The question here is which pressure sets the effective electron mass of Sr2Hf2TeO5 (I422) to 0.74 mₑ, within 0.02 mₑ, and we answer it with r2SCAN calculations in VASP 6.6.1. Only the settings 0, 2, 4 and 6 GPa are open to calculation.

We start at 0 GPa and obtain 0.64 mₑ.
A first result below the target at the outermost setting leaves only one direction open. The search therefore turns to 4 GPa and finds 0.79 mₑ.
From a linear estimate through the last two runs, the target lies at about 2.7 GPa. The closest setting we can use is 2 GPa, which gives 0.70 mₑ.
The target of 0.74 mₑ lies between the results for 2 GPa and 4 GPa, two neighbouring settings, but neither result falls within the tolerance. The closer of the two is 2 GPa, with 0.70 mₑ. A straight line between both results reaches the target at about 2.9 GPa.